**Searching crystals that contain silicon for a given band gap**

Which of 14 crystals that contain silicon has a band gap of 1.773 eV, within 0.200 eV? This is answered by calculating the band gap of one candidate at a time, with HSE06 in VASP. The crystal structures had been relaxed with PBE before these calculations were made.

For every candidate, the mean atomic mass is already known. It is given in the following table.

| candidate | structure | mean atomic mass (u) |
|---|---|---|
| ZnSiN2 | P-6m2 | 30 |
| SiC | wurtzite | 20 |
| Si2P2O | Cmc2_1 | 27 |
| Mg2SiO4 | P6_3mc | 20 |
| ZnSiN2 | R3m | 30 |
| ZrSi3Ge2N8 | Pm | 31 |
| SiO2 | P6_222 | 20 |
| Si3Ge7 | R3m | 59 |
| ZrTiSi2O8 | Pmm2 | 27 |
| Mg2SiSnO6 | R3 | 29 |
| HfSiO4 | R-3m | 45 |
| HfSiO4 | Cmmm | 45 |
| SiGe4PbN8 | C2/m | 46 |
| WMo2Si6 | C222 | 60 |

Within crystals that contain silicon, previous results show an opposite trend between the two properties: as the mean atomic mass increases, the band gap mostly decreases. The next candidate is chosen with this in mind. The search begins with Mg2SiSnO6, which gives 5.074 eV. To bring the result down, the search picks a crystal with a higher mean atomic mass: SiGe4PbN8 (46 u). It gives 1.638 eV. With this result the search is complete. It took two runs in total.